This exercise finds the pressure giving Sc3AlGa2N6 (Cm) a lattice parameter b of 3.3393 Å, within 0.0020 Å. All runs are PBE calculations in the unnamed code. The calculations can be set up for the following settings and no others: 0, 4, 8, 12 and 16 GPa.

We start at 0 GPa and obtain 3.3754 Å. It is known that pressure usually shortens the lattice parameters. The value so far is too high, so the next run uses 8 GPa, with a result of 3.3553 Å. A straight line through the last two runs reaches the target at about 14.4 GPa. The nearest available setting is 16 GPa, which gives 3.3271 Å. Fitting a straight line to the last two results puts the target near 12.5 GPa. The run at 12 GPa, the nearest setting, gives 3.3381 Å. The value is close enough to the target, so the search ends after four runs.